Problem: at which share of Ge replaced by Zr does the lattice parameter a of Si3Ge3N8 (R-3m) reach 5.99 Å, within 0.02 Å? I answer this with LDA calculations in SIESTA 5.4.2. For the calculations, I am limited to 0, 33.3, 66.7 and 100 %.

At 66.7 % I obtain 5.87 Å. The result falls short of the target. I do not yet know the direction, so I try 100 % next, giving 5.98 Å. The result lies within the tolerance, and I end the search.